Goal: find the share of Ga replaced by Ni at which the lattice parameter a of Ga2O3 (C2/m) reaches 11.7609 Å, within 0.0200 Å. Calculations with HISS in the unnamed code. The available settings are 0, 8.33, 12.5 and 25 %, and no others can be run.

At 8.33 % the result is 12.0821 Å.

Too high, and the direction is not yet known. Second run at 25 %: 11.7598 Å.

The target is met within tolerance after two runs. No further runs.